A target minimum direct gap among crystals that contain indium

This search asks which of 9 crystals that contain indium reaches a minimum direct gap of 0.75 eV, within 0.06 eV. We use PBEsol in VASP and calculate one candidate at a time. We begin with what earlier calculations tell us: the formation energy of every candidate, shown in the table below.

| candidate | structure | formation energy (eV/atom) |
|---|---|---|
| ScInS3 | P6_3/mmc | -1.12 |
| Al2In2AsP3 | P3m1 | -0.33 |
| ScAlIn2N4 | R-3m | -0.69 |
| NbInO4 | I-4m2 | -2.28 |
| InAgCl2 | R-3m | -0.58 |
| AlGaIn2Sb4 | I-4 | -0.09 |
| AlInO3 | I4/mcm | -2.23 |
| InPO4 | Pnma | -2.11 |
| Ga3In2P5 | R3m | -0.29 |

A useful guide here comes from earlier results for crystals that contain indium. In these, a higher formation energy is mostly found together with a smaller minimum direct gap, and we chose candidates accordingly.

The calculation for Al2In2AsP3, the first candidate, gives 1.31 eV.

We need to bring the value down, so the next crystal should have a higher formation energy. We pick AlGaIn2Sb4 (-0.09 eV/atom) and get 0.16 eV.

The last two results define a straight line, which meets the target at a formation energy of about -0.21 eV/atom. Of the remaining candidates, Ga3In2P5 with -0.29 eV/atom is nearest to this, and it gives 0.78 eV.

That matches the target of 0.75 eV, and so this crystal is the one sought. The search took three runs in total.